For NaF (rock salt), the strain along [111] under uniaxial stress is sought at which its mean nearest-neighbour distance comes to 2.3190 Å, within 0.0006 Å, by means of PBE+D3 calculations performed with CP2K. Calculations are available only at -1, 0, +1 and +2 %, so the answer can be given only in terms of these settings.

The first run, at 0 %, gives 2.3151 Å. The present value is too low. Given that stretching a crystal usually moves its atoms apart, the appropriate step is towards +2 %, and the run at that setting returned 2.3231 Å.

The last two runs, joined by a straight line, suggest that the target lies at about +1.0 %. The next run therefore uses +1 %, the nearest setting available, and gives 2.3189 Å. No further calculation is required, as this result already lies within the tolerance.